The question was at which biaxial strain in the (001) plane the mean nearest-neighbour distance of HfGe3O8 (Cmmm) comes to 1.8999 Å, within 0.0020 Å. I answered it by calculations with PET-MAD-S 1.6 in UPET 0.3.1. The calculations can only be carried out at -3.6, -2.4, -1.2 and 0 %, so the answer is limited to these settings.

The starting point was 0 %, where the result was 1.9067 Å. With the result too high, I relied on the fact that stretching a crystal usually moves its atoms apart. That points towards -2.4 %, which gave 1.8841 Å. On a straight line through the two latest runs, the target falls at about -0.7 %. The run at -1.2 %, the closest available, gave 1.8986 Å. With this result the target is met within the tolerance, after three runs.